The question here is which of 12 crystals that contain chromium reaches a maximum atomic spin moment of 3.56 μB, give or take 0.10 μB. We calculated the maximum atomic spin moment one candidate at a time, using PBEsol in GPAW. For each candidate, the density of states near the Fermi level is known from previous calculations:

\begin{tabular}{lrr}
\hline
candidate & structure & DOS within 0.2 eV of the Fermi level (states/eV per atom) \\
\hline
CrFeTe2 & P-3m1 & 0.5 \\
CrNiP & P-62m & 1.0 \\
Cr3Se4 & C2/m & 0.4 \\
Zn2Cr3Au & P-3m1 & 0.9 \\
CrAlF5 & Immm & 0.2 \\
CrMoC2 & R-3m & 0.6 \\
NbCrN2 & P3m1 & 0.5 \\
HfCr2CN2 & I4/mmm & 0.7 \\
CrGe & P2\_13 & 1.0 \\
MnCr2Te4 & C2/m & 0.5 \\
CrW3CN3 & Pm & 0.5 \\
CrGeTe2 & Pnnm & 0.3 \\
\hline
\end{tabular}

To pick candidates, we used a trend from earlier results for crystals that contain chromium. There, a higher density of states near the Fermi level mostly comes with a smaller maximum atomic spin moment.

1. The first candidate is NbCrN2, and its maximum atomic spin moment comes out as 1.41 μB.
2. This is lower than we want, so we went to CrGeTe2, whose density of states near the Fermi level of 0.3 states/eV per atom is lower. We get 3.41 μB.
3. This is too low, so next we tried a crystal with a lower density of states near the Fermi level: CrAlF5, whose density of states near the Fermi level is 0.2 states/eV per atom. It gives 3.50 μB.

So the answer is CrAlF5, with a value of 3.50 μB. Getting there took three runs.